The question is at which share of Cu replaced by Pd the density of CoNiCu2 (Pmm2) reaches 9.0 g/cm³, within 0.1 g/cm³. Calculations with SevenNet-l3i5 in SevenNet answer it. The calculations cover only the settings 0, 25, 50 and 75 %.

A first run is made at 50 %. The result is 9.8 g/cm³. This lies above the target. To find the direction, a second run is made at 25 %. The result is 9.4 g/cm³. The direction was right, but the step was too small. A run further on, at 0 %, gives 8.9 g/cm³. This meets the target of 9.0 g/cm³ within the tolerance. The search is complete. Interpolating between the runs gives about 5.0 % for exactly 9.0 g/cm³.

The following table gives every run in this section, in the order in which it was carried out.

<table>
<tr><th>share replaced (%)</th><th>density (g/cm³)</th></tr>
<tr><td>50</td><td>9.8</td></tr>
<tr><td>25</td><td>9.4</td></tr>
<tr><td>0</td><td>8.9</td></tr>
</table>